The pressure at which FeF2 (rutile) reaches a given mean nearest-neighbour distance

This part of the data set asks at which pressure the mean nearest-neighbour distance of FeF2 (rutile) reaches 2.02 Å, within 0.01 Å. The answer comes from calculations with MACE-MPA-0 in MACE 0.3.16. Within this data set, results can only be looked up at 0, 5, 10 and 15 GPa.

At 15 GPa, the first calculation gives 1.94 Å.

So far the value is too low. It is known that pressure usually brings the atoms closer together. This points to 5 GPa as the next setting, and the run there gives 2.01 Å. That lies close enough to the target of 2.02 Å, so no further runs are needed.